The goal is to find which of 10 crystals of space group C222 that contain phosphorus has a volume per atom of 17.19 Å³, within 0.20 Å³. The volume per atom is calculated with PBEsol in Quantum ESPRESSO, one candidate at a time. For all candidates, the mean atomic mass is already available. The following table lists it.

\begin{tabular}{lr}
\hline
candidate & mean atomic mass (u) \\
\hline
In6AsP5 & 77 \\
Al2BP3 & 26 \\
Sc4Cu2AsPSe4 & 61 \\
AlGa5P6 & 47 \\
Al4GaInP6 & 40 \\
In4Cu2AsPSe4 & 84 \\
Ga4Cu2AsPSe4 & 69 \\
Al4Cu2AsPSe4 & 55 \\
Ga6AsP5 & 54 \\
Al6AsP5 & 33 \\
\hline
\end{tabular}

Earlier results for crystals of space group C222 that contain phosphorus show a trend. Those with a higher mean atomic mass mostly have a larger volume per atom. We use this to guide the choice.

The first crystal to be calculated is Al6AsP5. It gives 20.82 Å³. This result is too high. So the next candidate should have a lower mean atomic mass. I chose Al2BP3, with a mean atomic mass of 26 u. It gives 17.14 Å³. The target of 17.19 Å³ is met within the tolerance. The search over crystals took two runs.